Among 11 crystals that contain bromine, we looked for an effective electron mass of 0.28 mₑ to within 0.01 mₑ, calculating one candidate at a time with PBEsol in GPAW. The band gap of each candidate was already known from earlier calculations and is listed below.

| candidate | band gap (eV) |
|---|---|
| Ag5IBrCl3 (Imm2) | 0.52 |
| TlPbBr3 (I4/mcm) | 1.72 |
| RbMgHBr2 (Pmmm) | 3.91 |
| Na2AgSbBr6 (Fm-3m) | 0.55 |
| Cs2LiBiBr6 (P4/mmm) | 0.64 |
| CdHgPBr (Pmm2) | 0.91 |
| Tl3I2Br (P4/mmm) | 1.37 |
| Cd3Br4F2 (I4/mmm) | 1.74 |
| Cs3ZnBr5 (I4/mcm) | 3.71 |
| CsRbGe2Br6 (Pm) | 2.96 |
| RbAlPBr (Cc) | 1.96 |

Earlier results had shown that, for crystals that contain bromine, the band gap and effective electron mass mostly rise together, a larger band gap going with a larger effective electron mass. This informed the choice.

For RbMgHBr2, the first candidate, the result was 0.36 mₑ.

Since the result was too high, we chose CsRbGe2Br6, with a smaller band gap (2.96 eV). Its result was 0.57 mₑ.

Against the rule of thumb, CsRbGe2Br6 took the result further from the target. The band gap alone did not decide it, and we continued. Since the result was too high, we chose Ag5IBrCl3, with a smaller band gap (0.52 eV). Its result was 0.21 mₑ.

The last two results, on a straight line, pointed to a band gap of about 0.99 eV. Among those left, CdHgPBr (0.91 eV) was nearest. Its result was 0.15 mₑ.

This went the wrong way for CdHgPBr, contrary to the rule of thumb. Clearly the band gap did not account for everything, and the search continued. Since the result was too low, we chose RbAlPBr, with a larger band gap (1.96 eV). Its result was 0.29 mₑ.

This was the crystal we were looking for, so the search ended after five runs.